The task is to find, among 12 crystals of three elements, one with a band gap of 3.33 eV, within 0.10 eV. Candidates are calculated one after another with vdW-DF-cx in SIESTA.

For each candidate, the mean nearest-neighbour distance is available from earlier calculations:

```
candidate,mean nearest-neighbour distance (Å)
ZrHfO4 (R-3m),2.1900
Tl3AsS3 (R3m),2.6314
MgZn2O3 (P3m1),1.9829
ZnAl2S4 (spinel),2.3616
BiPTe (P3m1),2.8636
InCu2Ag (P3m1),2.6134
Ga4AsN3 (P-43m),2.0767
Bi2S2O (P4/nmm),2.5414
KHgCl3 (cubic perovskite),2.8169
NaLi4F5 (I4/mmm),2.0182
MgZnO2 (Cm),1.9809
GaAlAs2 (R3m),2.4932
```

The choice is guided by earlier results for crystals of three elements, in which a larger mean nearest-neighbour distance mostly goes with a smaller band gap.

The first candidate is Bi2S2O, and its band gap comes out as 0.87 eV.

The result is too low. Going to a smaller mean nearest-neighbour distance leads us to ZrHfO4 (mean nearest-neighbour distance 2.1900 Å), with a result of 3.38 eV.

That is within the tolerance, so the search ends with this crystal.